The band gap of 13 crystals that contain silicon is not yet known. One with 0.80 eV, within 0.10 eV, is wanted. They are calculated one at a time with PBE+D3 in CP2K. The structures were not relaxed with the method used here. They were relaxed with PBE first. The mean atomic mass of each candidate is already known:

```
candidate   structure  mean atomic mass (u)
SiGeO4         P2_1/c                 27.45
Si3GeSn2N8         Pm                 36.17
CaSi2            R-3m                 32.08
Si2GeSb4       P2_1/m                 87.98
SiGeSn2O8         I-4                 38.84
SrAl2Si2        P-3m1                 39.55
Si4SnC5           R3m                 29.11
Si3SnO8            C2                 27.58
SiGe3O8            C2                 31.16
Si2GeC         Pmc2_1                 35.20
Zn2SiGeN4        P2_1                 35.94
Si5GeN8            Pm                 23.22
Si2Sb2O        I4/mmm                 63.14
```

Earlier results for crystals that contain silicon show that a higher mean atomic mass mostly goes with a smaller band gap. This guides the choice among the candidates. The search starts with Si3GeSn2N8. The result is 1.91 eV. The value is too high. So the next pick is SrAl2Si2, whose mean atomic mass is higher, at 39.55 u. It gives 0.00 eV. The value is too low. So the next pick is SiGeSn2O8, whose mean atomic mass is lower, at 38.84 u. It gives 1.28 eV. The search ends without a match. The results so far and the rule behind the search put the wanted mean atomic mass between 38.84 u and 39.55 u. No untried candidate falls in that range. The closest result was for SiGeSn2O8, at 1.28 eV.